**Screening films with (110) faces for a target ionisation energy**

Among 13 films with (110) faces, one with an ionisation energy of 6.0 eV, within 0.2 eV, is sought. The ionisation energy is obtained with PBEsol in Quantum ESPRESSO, one candidate per run. The following values of the band gap come from earlier calculations on the candidates.

```
candidate       crystal structure    film  band gap (eV)
BeTe(110)             zinc blende   9.9 Å          1.422
LiCl(110)               rock salt   9.0 Å          5.061
Sc2InN3(110)               I4/mmm   9.1 Å          1.176
YSc4N5(110)                I4/mmm   4.6 Å          0.209
ZrSiO4(110)              I4_1/amd   7.0 Å          4.221
CdO(110)              zinc blende   5.4 Å          0.760
CdS(110)              zinc blende   8.2 Å          1.642
ZnS(110)              zinc blende   5.7 Å          2.298
LaH3(110)                   Fm-3m   5.8 Å          0.893
BaLi4P2(110)             I4_1/amd   8.2 Å          0.212
BaZnF4(110)                Cmc2_1   4.0 Å          4.936
BAs(110)              zinc blende  10.1 Å          0.320
Y2Sc2InN5(110)               I4mm   7.0 Å          0.909
```

Among films with (110) faces, a larger band gap has mostly gone with a higher ionisation energy in earlier results. The choice of candidates follows this trend.

Starting with LaH3(110), the result is 2.5 eV.

The value falls short of the target, so the search moves to a larger band gap. BaZnF4(110), at 4.936 eV, gives 6.9 eV.

Joining the two most recent results by a straight line indicates a band gap of about 4.109 eV. Among those left, ZrSiO4(110) (4.221 eV) lies nearest and gives 7.8 eV.

The value for ZrSiO4(110) went the wrong way, which shows that band gap does not fully determine the result. The search continues. To bring the value down, CdS(110) is calculated next, with a smaller band gap of 1.642 eV. It yields 6.0 eV.

With this result the target of 6.0 eV is met, and the search stops after four runs.